Solving for thickness of a film with (001) faces at a prescribed surface energy of CaSi (Cmcm)

Target: a surface energy of 0.726 J/m² within 0.006 J/m² for CaSi (Cmcm). Variable: thickness of a film with (001) faces. Calculations: PBE, GPAW. The admissible settings are 3.9, 7.8, 11.7 and 15.6 Å, and no others.

Starting at 7.8 Å: 0.805 J/m². Above the target, with no direction known from a single run. Run 2, at 3.9 Å: 0.841 J/m².

Going the other way, to 15.6 Å: 0.729 J/m². The result lies within the tolerance around the target 0.726 J/m². The search stops after three runs.